**A wanted minimum optical phonon frequency for ZrHfC2 (R-3m) by adjusting the biaxial strain in the (0001) plane**

The aim is the biaxial strain in the (0001) plane at which ZrHfC2 (R-3m) has a minimum optical phonon frequency of 154.9 cm⁻¹, to within 0.6 cm⁻¹. Calculations use PBE in CP2K. The choice is limited to -2, -1, +1 and +2 %, since calculations are possible at these settings and at no others.

The search begins at -1 %, with a result of 161.1 cm⁻¹. Too high, but the direction is not yet clear from a single run. A second run at +1 % gives 154.7 cm⁻¹. Since the result is within the tolerance, the search ends.